Which of 10 films with (010) faces has a band gap of 2.21 eV, to within 0.10 eV, is determined by calculating one candidate after another with r2SCAN in the unnamed plane-wave code.

Values of mean nearest-neighbour distance from earlier calculations are given below for all candidates.

| candidate | crystal structure | film | mean nearest-neighbour distance (Å) |
|---|---|---|---|
| AlCu(010) | C2/m | 8.0 Å | 2.467 |
| Cd2SiO4(010) | Pbam | 14.6 Å | 1.916 |
| GaIn3P4(010) | Cm | 6.1 Å | 2.443 |
| SrSO3(010) | P2_1/m | 13.1 Å | 1.736 |
| NaLi2Sc3N3Cl3(010) | Cm | 5.0 Å | 2.079 |
| Na2HfZnO4(010) | C2/m | 7.8 Å | 2.076 |
| Ni3Sn3Bi(010) | Cm | 10.2 Å | 2.573 |
| CoNiSi2(010) | Pmc2_1 | 23.0 Å | 2.246 |
| SnSiO4(010) | Cmmm | 12.7 Å | 1.842 |
| AlIn4Sb5(010) | Cm | 6.9 Å | 2.769 |

In earlier results for films with (010) faces, the mean nearest-neighbour distance and the band gap mostly change in opposite directions. This relation, limited to films with (010) faces, served as a guide in the search.

Starting with CoNiSi2(010), a value of 0.00 eV is obtained. With the result below the target, SrSO3(010) is selected next for its smaller mean nearest-neighbour distance of 1.736 Å. This yields 4.46 eV. A straight line through the last two results places the target at a mean nearest-neighbour distance of about 1.993 Å. Of the remaining candidates, Cd2SiO4(010) (1.916 Å) comes closest and gives 1.11 eV. Assuming a linear relation between the last two points, the target corresponds to a mean nearest-neighbour distance of roughly 1.857 Å. Among the candidates left, SnSiO4(010) is closest at 1.842 Å, and it yields 2.25 eV. This is within the tolerance of the target, 2.21 eV, and this crystal is therefore identified as the one sought. The search ended after four runs.